Target: a shear modulus of 26.0 GPa within 0.7 GPa, among 9 crystals of space group Amm2 that contain arsenic. Each candidate is calculated in turn with PBEsol in the unnamed plane-wave code.

Each candidate's formation energy is already known from earlier calculations:

| candidate | formation energy (eV/atom) |
|---|---|
| GaIn3As4 | -0.2056 |
| Al4SbAs3 | -0.3245 |
| Al2In2SbAs3 | -0.2299 |
| Al4As3P | -0.4672 |
| Al10GaInAs12 | -0.4007 |
| Ga4As3P | -0.3311 |
| GaIn3As3P | -0.2171 |
| Al2In2BiAs3 | -0.1653 |
| Ga4AsP3 | -0.3783 |

For crystals of space group Amm2 that contain arsenic, earlier results link a higher formation energy mostly to a lower shear modulus. The choice of candidates follows this.

Starting with Al4As3P: shear modulus 41.1 GPa.

The value is above the target, so the next candidate has a higher formation energy. This is Ga4As3P (-0.3311 eV/atom), which gives 45.6 GPa.

Contrary to the rule of thumb, Ga4As3P moved the result away from the target. Something besides formation energy matters here. The search goes on. Over target, so higher formation energy next. Candidate Al2In2BiAs3, formation energy -0.1653 eV/atom. Result: 26.3 GPa.

This crystal is the one looked for, and the search ends here.